### Exercise: tuning the mean nearest-neighbour distance of CoN (zinc blende) through the thickness of a film with (110) faces

The mean nearest-neighbour distance of CoN (zinc blende) depends on the thickness of a film with (110) faces. We look for the thickness of a film with (110) faces at which it equals 1.793 Å, within 0.001 Å. All runs use PET-OMat-S in UPET 0.3.1. The allowed settings are 4.5, 6, 7.5 and 9 Å, and no others.

The first run is at 4.5 Å. It gives 1.772 Å.

A first result below the target at the outermost setting leaves only one direction open. The search therefore turns to 6 Å and finds 1.776 Å.

The direction is correct. The step was too small, so we try 7.5 Å. This gives 1.790 Å.

We are closer, but still short of the target. We push on to 9 Å and get 1.793 Å.

The result agrees with the target 1.793 Å within the tolerance. We stop after four runs.